### Finding a given mean nearest-neighbour distance among crystals that contain hafnium

The target is a mean nearest-neighbour distance of 2.5999 Å, within 0.0300 Å. The candidates are 9 crystals that contain hafnium. They are calculated one after the other with rev-vdW-DF2 in CP2K.

The following table gives the mean atomic mass, known in advance, for all candidates:

| candidate | structure | mean atomic mass (u) |
|---|---|---|
| HfTe2 | CdI2 type | 145 |
| Zr4HfSn3S16 | C2/m | 59 |
| HfSi2Te8C | P3m1 | 106 |
| HfC | zinc blende | 95 |
| HfSiGe4N8 | C2/m | 44 |
| Hf2TaNbWC5 | Cm | 87 |
| HfPdBi | I4mm | 165 |
| ZrHf4C4N | Imm2 | 87 |
| Zr2HfC3 | P-3m1 | 66 |

Earlier results for crystals that contain hafnium show that a higher mean atomic mass mostly goes with a larger mean nearest-neighbour distance. This guides the choice among these candidates.

HfC is calculated first and gives 2.1628 Å. The result is below the target, so we pick a crystal with a higher mean atomic mass. This is HfTe2, with 145 u. It yields 2.8976 Å. Since the result is too high, the next choice is HfSi2Te8C, with a lower mean atomic mass of 106 u. The calculation gives 2.4416 Å. The range from 106 u to 145 u is where the wanted mean atomic mass should lie. That range follows from the results so far and the rule that guided the search. It contains no untried candidate. The closest result was 2.4416 Å, for HfSi2Te8C. The search ends here without a match.